# Searching crystals that contain oxygen for a target band gap

For 11 crystals that contain oxygen, G0W0@PBE calculations in VASP determine the band gap one crystal at a time until one matches 2.30 eV within 0.20 eV. The crystal structures come from an earlier relaxation with PBE.

We already know the mean atomic mass of every candidate, as the following table shows.

```
candidate  structure  mean atomic mass (u)
ScInSi2O7         C2                  29.8
SrTiAl2O6      I-42m                  28.5
Li5TaO5         C2/m                  26.9
CO2           P6_222                  14.7
SrHfMoO6       F-43m                  50.9
SnSiO4         P-6m2                  35.1
Zn3SO2          Imm2                  43.4
YClO          P4/nmm                  46.8
Ba2ZrO4       I4/mmm                  61.4
AlGaO3           R32                  28.9
ZrTiPb2O6     P4/mmm                  64.9
```

This trend holds for crystals that contain oxygen in earlier results: as the mean atomic mass gets higher, the band gap mostly gets smaller. It guides which candidate comes next.

We start with ScInSi2O7, whose band gap comes out as 5.54 eV. Since the value is too high, we move to a higher mean atomic mass and calculate SrHfMoO6 (50.9 u), which yields 2.25 eV. That matches the target of 2.30 eV within the tolerance, and the search ends after two runs.